Which of 14 films with (010) faces that contain silicon had a work function of 4.54 eV, within 0.03 eV? To find out, we calculated the work function of one candidate at a time, using PBEsol in GPAW 26.7.0. The mean nearest-neighbour distance of each candidate was already known from earlier calculations. We listed these values in the table below.

| candidate | crystal structure | film | mean nearest-neighbour distance (Å) |
|---|---|---|---|
| VWSi4(010) | Cmmm | 3.9 Å | 2.4727 |
| Zr3Ru2WSi3(010) | Amm2 | 5.9 Å | 2.5447 |
| TiVSi4(010) | Amm2 | 6.9 Å | 2.4460 |
| Ni2SiGe(010) | Pmn2_1 | 15.8 Å | 2.3014 |
| ScVSiGe(010) | Pmc2_1 | 15.2 Å | 2.5137 |
| NiSi(010) | Pmmn | 4.9 Å | 2.3033 |
| Ti2Si3Ge(010) | P2/c | 8.3 Å | 2.5256 |
| NiPtSiGe(010) | P2_1/m | 7.0 Å | 2.3040 |
| Si4GeC(010) | Imm2 | 7.3 Å | 2.1422 |
| HfPdSi(010) | Pnma | 5.8 Å | 2.5259 |
| CoPtSi2(010) | Pmc2_1 | 11.8 Å | 2.2865 |
| W2Si3Ge(010) | Amm2 | 6.9 Å | 2.5361 |
| Ni2Pd2Si3Ge(010) | – | 11 Å, Ge at the surface | 2.3582 |
| ScZrPt3Si2(010) | – | 9 Å, Zr at the surface | 2.5420 |

Our choice was guided by earlier results for films with (010) faces that contain silicon. In those, a larger mean nearest-neighbour distance had mostly come with a smaller work function.

The first candidate was Zr3Ru2WSi3(010), and its work function came out as 4.01 eV. The last value was too low, so we looked for a smaller mean nearest-neighbour distance. With 2.2865 Å, CoPtSi2(010) fit, and it gave 4.78 eV. A straight line through the last two results gave about 2.3670 Å for the mean nearest-neighbour distance we needed. The closest candidate still available was Ni2Pd2Si3Ge(010), at 2.3582 Å, and it gave 4.67 eV. Using a linear estimate from the last two results, we expected the target at a mean nearest-neighbour distance of about 2.4429 Å. Among the remaining candidates, TiVSi4(010) was nearest, at 2.4460 Å. It gave 4.55 eV. This crystal met the target of 4.54 eV within the tolerance, so we stopped.